## Reaching a chosen band gap in ZrSn2S6 (single layer) by adjusting share of S replaced by Se

Our aim is to tune the share of S replaced by Se until the band gap of ZrSn2S6 (single layer) equals 0.940 eV within 0.030 eV, with every step computed using WC in GPAW. Before these calculations, the crystal structures had been relaxed with a different method, namely r2SCAN. The calculations, however, can only be carried out at 0, 16.7, 50, 83.3 and 100 %, and at no other settings.

The search opens with a run at 100 %, and the result is 0.276 eV. With the first setting at the end of the range giving a value that is too low, there is only one direction left in which to look. The search therefore continues with 50 %, which yields 0.505 eV. Moving further in the same direction, to 0 %, follows from the last step having come up short. The result there is 0.927 eV. With this result inside the tolerance, the search stops, having taken three runs in total.